Our task is to find the biaxial strain in the (010) plane for which the minimum direct gap of ZrTi3O8 (C222) comes to 2.258 eV, allowing a deviation of 0.010 eV. The calculations are done with PBE in the unnamed plane-wave code. Runs were not possible at arbitrary settings. We could use 0, +0.8, +1.6 and +2.4 % and no others.

We begin at +2.4 % and obtain 2.060 eV. We started at the edge of the range of settings. That result was too low, which left only the settings on one side as candidates. Of these, +0.8 % came next, with a result of 2.186 eV.

From a linear estimate based on the last two runs, about −0.11 % should reach the target. The closest setting available is 0 %, giving 2.258 eV. The value is within the tolerance, which completes the search after three runs.